The following question is considered: which of 12 crystals of space group R3m has an elastic constant C44 of 19.91 GPa, within 0.90 GPa? The elastic constant C44 is obtained with PBEsol in the unnamed code, one candidate after another.

For each candidate, the mean nearest-neighbour distance has already been calculated. The values are given below.

| candidate | mean nearest-neighbour distance (Å) |
|---|---|
| GaIn4P5 | 2.4850 |
| Al3GaInSb5 | 2.6723 |
| Ga7Sb2As2P3 | 2.4289 |
| AlGaBi2 | 2.7436 |
| Ga7Sb3As4 | 2.4985 |
| Cd5Te4Se | 2.7550 |
| Zn5Cd2Se7 | 2.4636 |
| MgTe | 2.7874 |
| Zn5Cd2S7 | 2.3430 |
| CuGeAsS | 2.2830 |
| Zn5Cd2Te7 | 2.6514 |
| Ga2CO | 1.9645 |

Earlier results for crystals of space group R3m show that those with a larger mean nearest-neighbour distance mostly have a lower elastic constant C44. This is used to guide the choice of candidates.

The first candidate is Ga2CO, for which an elastic constant C44 of 60.73 GPa is obtained. A crystal with a larger mean nearest-neighbour distance is needed because the last value is too high. The choice falls on Al3GaInSb5 (mean nearest-neighbour distance 2.6723 Å), which gives 24.28 GPa. A straight line through the last two results places the target at a mean nearest-neighbour distance of about 2.7572 Å. Of the candidates left, Cd5Te4Se comes nearest, with 2.7550 Å, and it gives 12.36 GPa. A straight line through the last two points meets the target at a mean nearest-neighbour distance of about 2.7026 Å. The candidate nearest to this among those left is AlGaBi2 (2.7436 Å), which gives 19.01 GPa. The target of 19.91 GPa is met within the tolerance, and the search among the crystals ends here.